The question is at what biaxial strain in the (010) plane the density of NiAg2Sn (Pmn2_1) equals 10.17 g/cm³, give or take 0.01 g/cm³. Each run is a PBEsol calculation in VASP. The choice is limited to -2.4, -1.6, -0.8 and 0 %. Settings in between can't be run.

We start at -1.6 % and get 10.20 g/cm³.

We are too high at the moment. Since stretching a crystal usually lowers its density, -0.8 % is the sensible next step. It comes out at 10.17 g/cm³. Good enough. The search is finished.